At which pressure does the maximum atomic spin moment of Ti2FeS4 (spinel) come to 2.30 μB, within 0.01 μB? Calculations with PBEsol in GPAW give the answer. Calculations are available only at the following settings: 0, 2, 4 and 6 GPa.

Starting at 0 GPa, we obtain 2.44 μB.

The first run was made at an extreme setting, and the result was above the target. Only one side of the range is left to try. With 4 GPa the value is 2.28 μB.

With the target somewhere between the results at 0 GPa and 4 GPa, the next run goes to 2 GPa and gives 2.34 μB.

The target of 2.30 μB lies between the results for 2 GPa and 4 GPa, two neighbouring settings, and neither comes close enough. The best available is 4 GPa at 2.28 μB. Interpolating linearly between them puts the target at roughly 3.3 GPa.